Tuning the mean nearest-neighbour distance of W4TeSe7 (P3m1) by biaxial strain in the (0001) plane

To find out which biaxial strain in the (0001) plane brought the mean nearest-neighbour distance of W4TeSe7 (P3m1) to 2.5747 Å (within 0.0020 Å), I did a series of calculations in SevenNet 0.13.0 with SevenNet-0+D3(BJ). The set of settings open to calculation was -3, -1.5, 0, +1.5 and +3 %, and nothing else.

The starting point was 0 %, and the run there gave 2.5554 Å. The result so far was too low, and stretching a crystal usually moves its atoms apart. That pointed to +3 % as the next setting, which gave 2.5740 Å. So the answer was +3 %, where the value came out at 2.5740 Å. In total the search needed two runs.